## Matching a wanted mean nearest-neighbour distance within crystals that contain germanium

PBEsol calculations in VASP, one candidate at a time, seek a mean nearest-neighbour distance of 2.3874 Å (within 0.0300 Å) among 11 crystals that contain germanium. Known mean atomic mass of the candidates:

| candidate | structure | mean atomic mass (u) |
|---|---|---|
| ZnCuGe2O6 | R3 | 37 |
| ZrSi4Ge5 | Imm2 | 57 |
| LuNi2GeB2 | I4/mmm | 64 |
| Si18GeSn | Cm | 35 |
| Mg3SiGe2N6 | P31m | 28 |
| NiReGe | half-Heusler | 106 |
| Li2GeSe3 | Imm2 | 54 |
| Ti5Pt5Si2Ge3 | R3m | 99 |
| Mg4HfGeO8 | P3m1 | 34 |
| MgMn6Ge6 | P6/mmm | 61 |
| ScInGeSe4 | I-4m2 | 78 |

Among crystals that contain germanium, those with a higher mean atomic mass have mostly had a larger mean nearest-neighbour distance in earlier results, and the choice of candidates follows this.

NiReGe comes first and gives 2.4198 Å. This is too high, so a crystal with a lower mean atomic mass comes next: Ti5Pt5Si2Ge3, with 99 u. It gives 2.5302 Å. Contrary to the rule of thumb, the value for Ti5Pt5Si2Ge3 departs from the target. Other factors than mean atomic mass matter, and the search goes on. Since the value is too high, the search moves to a lower mean atomic mass: ScInGeSe4 (78 u), giving 2.6965 Å. The result for ScInGeSe4 goes the wrong way, showing that mean atomic mass is not all that counts. The search continues. Since the value is too high, the search moves to a lower mean atomic mass: Li2GeSe3 (54 u), giving 2.3932 Å. This crystal meets the target 2.3874 Å within the tolerance and ends the search after four runs.